This entry records a search over biaxial strain in the (001) plane for KMgF3 (cubic perovskite). The target is a strain normal to the plane of -0.4 %, within 0.1 %, and each run is an MS2 calculation in GPAW 26.7.0. The available runs cover -1.6, -0.8, +0.8 and +1.6 % and nothing in between.

At -0.8 % the result is 0.5 %. With the value too high, I used what is known from physics: a crystal that is stretched in a plane usually gets thinner across it. That pointed me to +1.6 %, and the run gave -0.9 %. By a linear estimate from the last two runs, the target lies near +0.74 %. I run the closest available setting, +0.8 %, and get -0.4 %. That is within the tolerance, so I ended the search here after three runs.